We want to find the pressure at which the mean nearest-neighbour distance of Ba3WS6 (Fm-3m) reaches 2.7075 Å, within 0.0030 Å. To answer this, we run calculations with PBE in CP2K. Our runs are limited to the settings 0, 1.5, 3 and 4.5 GPa.

We start at 3 GPa and obtain 2.6687 Å. So far the result is too low. We know that pressure usually brings the atoms closer together. This points to 1.5 GPa, which yields 2.6863 Å. Drawing a straight line through the last two results, we place the target at about -0.3 GPa. At 0 GPa, the nearest setting we can use, the result is 2.7060 Å. At 0 GPa we obtain 2.7060 Å, which matches the target of 2.7075 Å within the tolerance, after three runs in total.